Calculations with PBEsol in VASP 6.6.1 are used to locate the biaxial strain in the (001) plane at which the in-plane stress of W3Mo (Fm-3m) reaches 5.0 GPa to within 1.0 GPa. Runs are limited to -2, -1, +1 and +2 %, and no intermediate settings are available.

A first calculation is made at -1 % and gives -6.1 GPa. Physically, more stretching needs more tensile stress. As the value so far is too low, the next run was made with +2 %, which yields 10.7 GPa. A linear estimate from the last two results places the target near +1.0 %. We therefore run at +1 %, the closest available setting, and obtain 5.5 GPa. This lies within the tolerance, and the search is complete after three runs in total.